The task is to find a crystal with a transverse speed of sound of 2.787 km/s, within 0.070 km/s, among 15 crystals of three elements. Calculations run one by one with SevenNet-l3i5 in SevenNet 0.13.0. The table lists the mean atomic mass of all candidates, known beforehand.

| candidate | mean atomic mass (u) |
|---|---|
| Au3Pd3Sn2 (Pmm2) | 143.4 |
| ZrMoS8 (P422) | 44.4 |
| Pb2SeS (R-3m) | 131.4 |
| PtRhIr2 (I4/mmm) | 170.6 |
| RbBiF4 (R-3m) | 61.7 |
| ErYCu2 (Heusler) | 95.8 |
| MgZn2S3 (P3m1) | 41.9 |
| Sc6AsN5 (P31m) | 34.6 |
| Pt4Si3Ge5 (P-43m) | 102.3 |
| Hf2ZnO5 (Cmcm) | 62.8 |
| HfSi5Ge6 (Cm) | 62.9 |
| Cd3SnS4 (Cmmm) | 73.0 |
| Al7Co4Rh3 (P3m1) | 52.4 |
| Fe2Ni5Pt (P4/mmm) | 75.0 |
| Ni4Pt2Si3 (Amm2) | 78.8 |

For crystals of three elements, earlier results link mean atomic mass and transverse speed of sound. A higher mean atomic mass mostly means a lower transverse speed of sound. The next candidate is chosen on that basis.

The first candidate is RbBiF4. Its transverse speed of sound comes out as 1.840 km/s.

The result is below the target. Sc6AsN5 has a lower mean atomic mass (34.6 u) and is tried next. It gives 2.817 km/s.

This is the crystal the search was for. The search ends.